# Setting the minimum direct gap of NbAsO5 (P4/nmm) through the choice of strain along [110] under uniaxial stress

At which strain along [110] under uniaxial stress does the minimum direct gap of NbAsO5 (P4/nmm) come to 3.25 eV, within 0.01 eV? This is determined with PBE in VASP 6.6.1. Runs exist for -2, -1, 0, +1 and +2 % and for no other setting.

The calculation at +2 % comes first and gives 3.09 eV. The first run used an extreme setting and gave a value below the target, so only settings on one side remain. The next is 0 %, which gives 3.18 eV. From a straight line through the last two results, the target lies at about -1.6 %. We run at -2 %, the nearest setting available, and obtain 3.25 eV. The target of 3.25 eV is thus met within tolerance, after three runs.